For HfO2 (P4_2/nmc), the question is which pressure gives a volume per atom of 10.229 Å³, with a tolerance of 0.050 Å³. The runs use MACE-MPA-0+D3(BJ) in MACE 0.3.16. Calculations are available only at 0, 5, 10, 15 and 20 GPa.

A first run at 5 GPa yields 10.740 Å³.

The value found up to this point is too high. Pressure lowers the volume per atom, so the search moves to 10 GPa, where the result is 10.495 Å³.

On a straight line through the last two runs, the target falls at roughly 15.4 GPa. The next run is therefore at 15 GPa, which gives 10.262 Å³.

That is close enough to the target of 10.229 Å³, and the search stops here.